### Screening crystals of four elements by mean nearest-neighbour distance

Among 12 crystals of four elements, we look for a mean nearest-neighbour distance of 2.44 Å with a tolerance of 0.03 Å. The mean nearest-neighbour distance of each candidate is calculated with PBEsol in VASP 6.6.1, one at a time. The following table shows each candidate with its known mean atomic mass.

```
candidate,structure,mean atomic mass (u)
GeSnTeSe,Amm2,99
Sc3GaIn3N7,R3m,46
KNa3In4Te8,P422,99
Al4In2As5N,P3m1,61
Si3Ge3SnC,Pmm2,54
Rb3TaNb2O9,Cm,51
Nb2AlCo7Mo3,R3m,70
Y2MnCoPb2,P-4m2,118
Al3GaAs2P2,Pm,45
TiMnAl2O6,R3,25
Ta2Nb3V2C7,R3m,59
ZrVCo6Ge5,P-6m2,66
```

To decide which candidate to try, we use what is known about crystals of four elements. Earlier results show that those with a higher mean atomic mass mostly have a larger mean nearest-neighbour distance.

Starting with KNa3In4Te8, we obtain 2.99 Å. To lower the result, we choose a lower mean atomic mass. The candidate Si3Ge3SnC (54 u) gives 2.18 Å. Too low. Following the rule of thumb, we pick Nb2AlCo7Mo3, with a higher mean atomic mass of 70 u. The result is 2.44 Å. No further crystals need to be checked, because this result is within the tolerance. This crystal is the one that was looked for.